## Finding the biaxial strain in the (0001) plane at which NbGeC2 (P3m1) reaches a target strain normal to the plane

At which biaxial strain in the (0001) plane does the strain normal to the plane of NbGeC2 (P3m1) come to −1.248 %, within 0.100 %? This question is answered here with PBEsol calculations in VASP 6.6.1. Only the settings -2, -1, +1 and +2 % were available for the runs.

I started with a run at −1 %, which gives 0.613 %.

It is known that a crystal that is stretched in a plane usually gets thinner across it. As the current value was too high, this pointed towards +2 %, and that run returned −1.232 %.

That is within the tolerance, so this run concluded the search.